**A crystal with a target volume per atom among crystals that contain tin**

The question is which of 10 crystals that contain tin has a volume per atom of 27.21 Å³, within 0.20 Å³. I calculated the volume per atom one candidate at a time with PBE+D4 in VASP 6.6.1. These are the candidates and their mean atomic mass, which I already had.

\begin{tabular}{lrr}
\hline
candidate & structure & mean atomic mass (u) \\
\hline
SnTe & CsCl type & 123.16 \\
AlSn & WC type & 72.85 \\
Sr3SnO & Pm-3m & 79.51 \\
SnSe & P4/nmm & 98.84 \\
SnO2 & R-3m & 50.24 \\
SnS2 & CdI2 type & 60.94 \\
SnCl & wurtzite & 77.08 \\
SnSe & rock salt & 98.84 \\
SnSe2 & CdI2 type & 92.22 \\
TiSn & rock salt & 83.29 \\
\hline
\end{tabular}

I chose the next candidate using a trend from earlier results: for crystals that contain tin, a higher mean atomic mass mostly means a larger volume per atom. The first candidate is SnCl, and its volume per atom comes out as 25.33 Å³. That is too low. The next candidate has a higher mean atomic mass. It is Sr3SnO, at 79.51 u, and it gives 27.10 Å³. This crystal is the one I was searching for.